This entry determines the biaxial strain in the (0001) plane at which ZnCdO2 (P3m1) attains a mean nearest-neighbour distance of 2.051 Å, within a tolerance of 0.001 Å. The calculations use r2SCAN and were run in VASP. The available settings are restricted to 0, +1.5, +3 and +4.5 %, and no intermediate values can be computed.

A first calculation at 0 % yields 2.043 Å.

The value obtained so far is too low. Since stretching a crystal usually moves its atoms apart, the next run is made at +3 %, which gives 2.053 Å.

The runs at 0 % and +3 % enclose the target. At +1.5 %, lying between these settings, the value is 2.048 Å.

Although the target of 2.051 Å is enclosed by the results for +1.5 % and +3 %, two neighbouring settings, both miss the tolerance. The best available setting is therefore +3 %, with 2.053 Å. By linear interpolation, the target would be reached at about +2.4 %.